**Tuning the volume per atom of NbWSi4 (Amm2) by varying the biaxial strain in the (010) plane**

Using PBE in CP2K 2026.2, we searched for the biaxial strain in the (010) plane at which NbWSi4 (Amm2) has a volume per atom of 14.268 Å³, within 0.030 Å³. Only -1.2, 0, +1.2 and +2.4 % are available as settings for the runs.

At 0 %, the result is 14.486 Å³. The current result is too high. Because stretching a crystal usually gives it more volume, the search moved to -1.2 %, which gave 14.279 Å³. The result is close enough to 14.268 Å³, so no further runs were needed.